We want the biaxial strain in the (10-10) plane at which Cd (hcp) has a volume per atom of 22.079 Å³, give or take 0.050 Å³. I used PBE in SIESTA to find it. At the moment the only settings I can compute are -1.5, -0.75, 0, +0.75 and +1.5 %.

The first run, at 0 %, gives 21.966 Å³. The current value is too low. The relevant fact here is that stretching a crystal usually gives it more volume. Following it, the next setting is +1.5 %. That run gives 22.474 Å³. Since the target falls between 0 % and +1.5 %, I tried +0.75 %. That gives 22.211 Å³. The search ends without a match. The results for 0 % and +0.75 % bracket 22.079 Å³, and there is no setting between these two. Still, neither is close enough. I would report 0 %, which gives 21.966 Å³ and is the closer of the two. A linear estimate puts the crossing at about +0.35 %.